We searched for the biaxial strain in the (0001) plane that brought the mean nearest-neighbour distance of ScGa2InO6 (R3) to 1.960 Å, within 0.001 Å, using PET-OMAD-S calculations in UPET. Runs were limited to -1.5, -1, -0.5 and 0 %, and the answer was sought among these settings only.

The search began with a run at −0.5 % and a result of 1.965 Å. The result was too high, and it is known that stretching a crystal usually moves its atoms apart. The search therefore moved to −1.5 %, which gave 1.956 Å. From the last two runs, a linear estimate placed the target near −1.06 %. We used the closest available setting, −1 %, and obtained 1.960 Å. This met the requirement, and no further runs were made.